Which of 9 crystals with the Heusler structure has a minimum optical phonon frequency of 98.6 cm⁻¹ within 4.0 cm⁻¹? To answer this, the minimum optical phonon frequency was calculated candidate by candidate using vdW-DF-C09 in SIESTA.

The volume per atom of each candidate, taken from earlier calculations, is listed below.

```
candidate  volume per atom (Å³)
Cs2HgSe                   36.02
Ta2RuRe                   15.80
MgInAg2                   18.64
V2RuRe                    13.47
LaMgAg2                   22.72
MgCdAg2                   18.03
Cs2HgS                    34.05
MgScAg2                   18.45
MgAlAg2                   16.90
```

Within crystals with the Heusler structure, earlier results link a larger volume per atom to a lower minimum optical phonon frequency in most cases. The candidates were chosen on this basis.

For V2RuRe, the first candidate, the calculated minimum optical phonon frequency is 167.9 cm⁻¹. Too high. Moving to a larger volume per atom, the next candidate is LaMgAg2 (22.72 Å³), which yields 74.9 cm⁻¹. A straight line through the last two points reaches the target at a volume per atom of about 20.36 Å³. Among the candidates not yet calculated, MgInAg2 (18.64 Å³) is closest and yields 95.4 cm⁻¹. This crystal meets the criterion, and the search stops here.